# Finding the strain along [010] under uniaxial stress that gives Cr3Se4 (C2/m) a wanted mean nearest-neighbour distance

We want the mean nearest-neighbour distance of Cr3Se4 (C2/m) to come to 2.5492 Å, within 0.0005 Å, by changing the strain along [010] under uniaxial stress. Calculations with PBE in VASP show when it does. Keep in mind that runs can be done at -2, -1, 0, +1 and +2 % and nowhere in between.

At −2 %, the first result is 2.5390 Å. Because stretching a crystal usually moves its atoms apart, a value that is too low points to 0 %. That run gives 2.5482 Å.

That step went the right way but not far enough, so we go on to +1 %. It gives 2.5494 Å. This meets the target of 2.5492 Å: +1 % gives 2.5494 Å, and the search ends after three runs. For exactly 2.5492 Å, interpolation between the runs gives about +0.83 %.

Here are all the runs from this text, in the order they were carried out.

| strain (%) | mean nearest-neighbour distance (Å) |
|---|---|
| −2 | 2.5390 |
| 0 | 2.5482 |
| 1 | 2.5494 |